# Minimum direct gap among crystals of space group Amm2 that contain oxygen

In this part we want to find which of 11 crystals of space group Amm2 that contain oxygen has a minimum direct gap of 3.788 eV, within 0.080 eV. The minimum direct gap is calculated for one candidate at a time with PBE in GPAW.

Earlier calculations give us the mean nearest-neighbour distance of each candidate, listed in the following table.

```
candidate,mean nearest-neighbour distance (Å)
Sr2TiPbO6,2.08
Ba2CaHf3O9,2.21
BaHf2SnO6,2.16
BaZr2PbO6,2.17
Ba2HfTiO6,2.14
SrZr2PbO6,2.14
BaTi2SnO6,1.99
GeSiO3,1.77
Sr2TiSnO6,2.10
MgV2GeO8,1.78
ZrHf3O8,2.08
```

Among crystals of space group Amm2 that contain oxygen, earlier results show that a larger minimum direct gap is mostly found where the mean nearest-neighbour distance is larger. This guided our choice.

We started with Ba2HfTiO6, which gives 3.183 eV. This is lower than we want, so we went to Ba2CaHf3O9, whose mean nearest-neighbour distance of 2.21 Å is larger. We get 3.895 eV. Drawing a straight line through the two latest results, we expect the target near a mean nearest-neighbour distance of 2.20 Å. The closest remaining candidate is BaZr2PbO6 at 2.17 Å, which gives 3.816 eV. Since this is within the tolerance of the target, we can stop here.